### Crystals that contain germanium screened by minimum direct gap

Calculations with r2SCAN in VASP are used to find which of 13 crystals that contain germanium has a minimum direct gap of 3.12 eV. Candidates are taken one by one, and a deviation of up to 0.10 eV is accepted. Relaxation of the structures was done earlier, using PBEsol.

The mean atomic mass is already known for every candidate:

| candidate | structure | mean atomic mass (u) |
|---|---|---|
| Si3Ge3SnC | Pmm2 | 54.11 |
| WGe3O8 | C2 | 44.14 |
| ZrTiGe2O6 | Pmm2 | 38.03 |
| GeSn3O8 | C2/m | 46.40 |
| SiGe | Pmma | 50.36 |
| Ba3Ge2 | P4_32_12 | 111.45 |
| HfTiGe2O6 | P4/mmm | 46.76 |
| Zr3GeO8 | I-42m | 39.52 |
| Cs2Ge2BrCl5 | Cmmm | 66.82 |
| Si3Ge | Cm | 39.22 |
| Ba3GeSe4 | Pm-3m | 100.06 |
| NbGe2SbO6 | Amm2 | 45.59 |
| SiGeO4 | Pmn2_1 | 27.45 |

Earlier results for crystals that contain germanium show that those with a higher mean atomic mass mostly have a smaller minimum direct gap. This guides the choice of the next candidate.

The search starts with Ba3Ge2, which gives 0.68 eV. That is too low, so the next candidate has a lower mean atomic mass: Cs2Ge2BrCl5, with 66.82 u. It gives 0.69 eV. The result is below the target. A crystal with a lower mean atomic mass is next, SiGeO4 at 27.45 u, and it gives 3.68 eV. A straight line through the last two results puts the target at a mean atomic mass of about 34.82 u. Of the remaining candidates, ZrTiGe2O6 comes nearest, with 38.03 u, and gives 2.42 eV. Given the rule of the search and the results of four runs, the wanted mean atomic mass should be between 27.45 u and 38.03 u. No candidate that has not yet been tried has a value in that span, so the search ends without a match. The best result was 3.68 eV, for SiGeO4.